For Si2N2O (Cmc2_1), the mean nearest-neighbour distance should come to 1.6495 Å, within 0.0009 Å, and the task is to find the pressure that does this. Calculations are made with SCAN in VASP. The setup allows runs at 0, 4, 8 and 16 GPa, with no settings in between or beyond these.

First run: at 0 GPa, the value is 1.6604 Å. The value so far is too high. Since pressure usually brings the atoms closer together, the next run moves to 4 GPa, which gives 1.6543 Å.

A straight line through the last two runs reaches the target at about 7.1 GPa. The nearest available setting is 8 GPa, which gives 1.6492 Å. This lies within the tolerance of the target, so the search ends here.